**ZrNb3B8 (P6/mmm): the share of Nb replaced by Ti needed for a target density of states near the Fermi level**

Target: a density of states near the Fermi level of 0.29 states/eV per atom, within 0.01 states/eV per atom, for ZrNb3B8 (P6/mmm). Setting varied: share of Nb replaced by Ti. Method: r2SCAN in the unnamed code. Calculations are available only at 0, 33.3, 66.7 and 100 %.

At 66.7 %, the first run yields 0.20 states/eV per atom. Below the target, and with one run the way to go is unclear. The run at 100 % gives 0.12 states/eV per atom.

A straight line through the two latest results meets the target near 29 %, so the next run uses 33.3 % and gives 0.25 states/eV per atom. By a linear estimate the target lies at about 13 %. The run at 0 %, the nearest setting, gives 0.29 states/eV per atom. That result meets the target of 0.29 states/eV per atom within the tolerance. The search stops after four runs.